The task is to find, among 12 crystals of space group I-42d, a crystal whose effective electron mass is 0.24 mₑ. A deviation of 0.02 mₑ is allowed. The calculations use GLLB-SC in GPAW, one crystal after another. All structures were first relaxed. This was done with r2SCAN. From earlier calculations, each candidate has a known band gap. The table gives them.

| candidate | band gap (eV) |
|---|---|
| Si2GeC | 1.040 |
| SnS2 | 3.578 |
| GaAgTe2 | 0.805 |
| MgGeAs2 | 1.613 |
| Ga2GeS | 1.439 |
| LiGaTe2 | 2.807 |
| TiS2 | 2.688 |
| AlInAs2 | 1.630 |
| NaGaTe2 | 2.789 |
| AgGaS2 | 2.305 |
| AlInP2 | 2.904 |
| GaAgSe2 | 1.112 |

Among crystals of space group I-42d, a larger band gap mostly goes with a larger effective electron mass. This is known from earlier results, and it guides our choice.

For NaGaTe2, the first candidate, we get 0.30 mₑ.

Too high. We move to a smaller band gap and choose TiS2 (2.688 eV). This gives 1.33 mₑ.

For TiS2 the value moved the wrong way. The rule of thumb fails here. The band gap alone does not decide the result. We continue. We are too high. A crystal with a smaller band gap should help. GaAgTe2 has 0.805 eV and gives 0.06 mₑ.

Fit a straight line to the last two results. The target then lies at a band gap of roughly 1.072 eV. So we take Si2GeC, whose band gap is 1.040 eV. It gives 0.25 mₑ.

The search ends here, since this crystal is the one we looked for.